Calculations with LDA in CP2K, one candidate at a time, are used to find which of 12 films with (010) faces has an ionisation energy of 6.0 eV, within 0.1 eV. The structures were not relaxed with the same method: that step was done earlier with PBEsol. Before the search, we gather the band gap of each candidate from earlier calculations into a table.

```
candidate,crystal structure,film,band gap (eV)
Tl2BiSbSe4(010),C2/m,4.2 Å,1.43
CsI3(010),Pnma,6.8 Å,1.84
Ge3TeSeS(010),Cm,5.9 Å,0.58
In3Sb2P(010),Imm2,6.7 Å,0.24
AlB3As2P2(010),Cm,3.4 Å,1.34
Al2In2AsN3(010),Cm,7.0 Å,0.88
Ga3In2As3P2(010),Imm2,8.1 Å,0.78
Ge3SnTe2Se2(010),Cm,6.2 Å,0.55
ScIn2Cu3O6(010),C2/m,9.8 Å,0.62
GaHO2(010),Pnma,4.5 Å,2.64
Al2GaIn3As3P3(010),Cm,12.3 Å,1.09
CsInTe3(010),P2_1/c,6.6 Å,1.50
```

Among films with (010) faces, a larger band gap mostly goes with a higher ionisation energy, according to earlier results. This helps us choose the next candidate. For the first candidate, Ga3In2As3P2(010), we obtain an ionisation energy of 5.0 eV. Too low. We therefore choose Tl2BiSbSe4(010), whose band gap is larger (1.43 eV), and find 5.0 eV. The result is below the target. The next candidate should have a larger band gap, so we take CsI3(010) (1.84 eV) and obtain 6.0 eV. Since this crystal meets the target, the search is finished after three runs.